## Looking among crystals of three elements for a given heat capacity at 300 K

I go through 10 crystals of three elements one by one, calculating the heat capacity at 300 K with PET-OMAD-S in UPET, until one is within 0.20 J/(K·mol of atoms) of 24.32 J/(K·mol of atoms). The mean atomic mass of each candidate, known before the search:

\begin{tabular}{lrr}
\hline
candidate & structure & mean atomic mass (u) \\
\hline
Sc2SbP & P4/mmm & 61 \\
Sc3InN4 & Pm-3m & 38 \\
LiYTe2 & R-3m & 88 \\
PdPtAs4 & P2\_1/c & 100 \\
Lu3InN & Pm-3m & 131 \\
HfTi2B6 & R-3m & 38 \\
La4As3P & Pm-3m & 101 \\
SrPd2Si2 & I4/mmm & 71 \\
Al2RuOs & P4/mmm & 86 \\
Ta6SnSb & Pm-3 & 166 \\
\hline
\end{tabular}

Earlier results for crystals of three elements show that those with a higher mean atomic mass mostly have a higher heat capacity at 300 K. I use this to choose the next candidate.

1. For HfTi2B6, the first candidate, the heat capacity at 300 K is 15.58 J/(K·mol of atoms).
2. The result is too low. Next is Lu3InN, with a mean atomic mass of 131 u, which is higher. It gives 23.35 J/(K·mol of atoms).
3. Too low, so next a crystal with a higher mean atomic mass: Ta6SnSb, at 166 u. It gives 24.39 J/(K·mol of atoms).

This crystal meets the target of 24.32 J/(K·mol of atoms), and the search is over.